## Finding the pressure that gives MgInGaO4 (R3m) a set volume per atom

Which pressure gives MgInGaO4 (R3m) a volume per atom of 11.46 Å³, within 0.01 Å³? Each run is a PBEsol calculation in the unnamed code. Calculations can be done at 0, 0.3, 1.5 and 3 GPa only.

Run 1 at 0 GPa yields 11.67 Å³. Current value: too high. It is known that pressure lowers the volume per atom. This points to 0.3 GPa as the next setting, and it gives 11.64 Å³. From a linear estimate, the target lies at about 2.10 GPa. Running the nearest setting, 1.5 GPa: 11.56 Å³. Drawing a straight line through the last two results gives about 3.00 GPa. 3 GPa is the nearest setting and yields 11.46 Å³. That lies close enough to the target of 11.46 Å³, and the search stops here after four runs.